The question was which of 11 crystals that contain niobium had a shear modulus of 182.4 GPa, within 5.0 GPa. We calculated the shear modulus one candidate at a time, with PET-OMat-S in UPET. The table shows the formation energy of the candidates, as found in earlier calculations.

```
candidate   structure  formation energy (eV/atom)
TiNb3CN3       P4/mmm                      -0.996
NbMo3Si3Ge         Pm                      -0.243
TiNbN2           P2/m                      -1.356
TiNb2C3          Immm                      -0.669
TiNbSi2Ge2         C2                      -0.447
Hf2Nb3N5        P-6m2                      -1.271
Zr3NbC4         Pm-3m                      -0.826
Ti7Nb2          P-6m2                       0.045
TaNb3Mo2C3       P3m1                      -0.408
TaNbSb2            Cm                      -0.032
Hf2NbMoC4         R3m                      -0.635
```

We relied on a trend seen in crystals that contain niobium. Where the formation energy was higher, the shear modulus was mostly lower. The next candidate was picked on that basis. First came TiNbSi2Ge2. Its shear modulus was 98.1 GPa. Too low. The next candidate needed a lower formation energy. Hf2Nb3N5 had -1.271 eV/atom and gave 180.4 GPa. This was the crystal we were looking for. The search stopped.